## Maximum zone-centre phonon frequency without LO shift of YbC6 (P6_3/mmc) as a function of biaxial strain in the (0001) plane

At which biaxial strain in the (0001) plane does the maximum zone-centre phonon frequency without LO shift of YbC6 (P6_3/mmc) reach 1566.29 cm⁻¹, within 6.00 cm⁻¹? We answer this with calculations using PET-OMat-S in UPET. Only the following settings can be used in a run: -2.25, -1.5, -0.75 and 0 %.

Run 1 is at 0 % and gives 1485.92 cm⁻¹. The result of the first run, made at the edge of the range of settings, was below the target. This leaves settings on one side only. Of these, -0.75 % is run next, with the result 1526.14 cm⁻¹. A straight line through the last two runs reaches the target at about -1.50 %. The nearest available setting is -1.5 %, and it gives 1568.15 cm⁻¹. The target is reached at -1.5 %, where the result is 1568.15 cm⁻¹. This required three runs.

All runs from this section are collected in the following table, in the order they were carried out.

```
strain (%)  max. phonon at Γ, no LO shift (cm⁻¹)
0                                        1485.92
-0.75                                    1526.14
-1.5                                     1568.15
```